This search concerns Hf5C2N3 (C2/m). We want the share of Hf replaced by W at which its lattice parameter c is 7.897 Å, within 0.004 Å. All runs use PET-OMat-S in UPET 0.3.1. You can run the calculation at 0, 6.67, 10 and 20 %, but at no other setting.

The search starts at 0 %, with a result of 7.939 Å. The first run used the setting at one end of the range, and its value is too high. Only settings on one side are left. The next run uses 6.67 %. It gives 7.914 Å. A straight line through the last two points crosses the target near 11.2 %. The closest setting we can run is 10 %. It gives 7.898 Å. We are close enough to 7.897 Å now, so we stop. In total we made three runs.

All runs are collected in the following table, in the order in which they were made.

| share replaced (%) | c (Å) |
|---|---|
| 0 | 7.939 |
| 6.67 | 7.914 |
| 10 | 7.898 |